Zr4CN3 (Cmmm): setting the uniaxial stress by strain along [001] under uniaxial stress

This brief seeks the strain along [001] under uniaxial stress that brings the uniaxial stress of Zr4CN3 (Cmmm) to -6.648 GPa within 0.600 GPa, using PET-OMAD-S in UPET 0.3.1. No settings other than -2, -1, +1 and +2 % are available for calculation.

First run: 6.156 GPa at +2 %. Current value: too high. As more stretching needs more tensile stress, the search turns to -1 %, which returns -3.356 GPa. Drawing a straight line through the last two results gives about -2.0 %, so the next run is at -2 %, the nearest setting. It gives -6.831 GPa. This is within the tolerance, so the search ends.